**Which crystal to pick among crystals of the Cu3Au type for a target minimum optical phonon frequency**

Among 15 crystals of the Cu3Au type, the task is to find one with a minimum optical phonon frequency of 74 cm⁻¹, within 4 cm⁻¹. Candidates were run with PBE in GPAW, one by one.

Below, each candidate is listed with its mean nearest-neighbour distance as found in earlier calculations.

| candidate | mean nearest-neighbour distance (Å) |
|---|---|
| Ti3Sn | 2.944 |
| CuAu3 | 2.874 |
| InAg3 | 2.992 |
| ZnAg3 | 2.889 |
| GaFe3 | 2.595 |
| AlIn3 | 3.276 |
| AuPt3 | 2.841 |
| HfAg3 | 2.999 |
| LaPd3 | 2.996 |
| ScPd3 | 2.832 |
| MnCu3 | 2.624 |
| Pt3Sn | 2.870 |
| Ni3Si | 2.480 |
| GaNi3 | 2.536 |
| Ag3Pt | 2.890 |

Among crystals of the Cu3Au type, a larger mean nearest-neighbour distance has mostly gone with a lower minimum optical phonon frequency in earlier results, and the search uses this.

The search begins with MnCu3, which gives 150 cm⁻¹. Since the value is too high, the next candidate should have a larger mean nearest-neighbour distance. That is InAg3, at 2.992 Å, and it yields 85 cm⁻¹. A straight line through the last two results puts the target at a mean nearest-neighbour distance of about 3.054 Å. Of the crystals left, HfAg3 comes nearest (2.999 Å), and it gives 74 cm⁻¹. The search is finished: this is the crystal that was sought, found after three runs.